For BiSbTe3 (single layer), we search for the biaxial strain in its plane that gives an ionisation energy of 5.483 eV, with a tolerance of 0.010 eV. The calculations use HSE06@PBE in GPAW. Before running these calculations, we relaxed all structures with PBEsol. The available settings are 0, +0.75, +1.5 and +3 %. Nothing in between can be computed.

We start at 0 % and get 5.241 eV. The first run, at the outermost setting, gave a value that is too low. With that, the search can only move in one direction. Next comes +1.5 %, with a result of 5.414 eV. The last step went the right way but not far enough, so we go further, to +3 %. That gives 5.483 eV. That is close enough to 5.483 eV, and the search ends after three runs.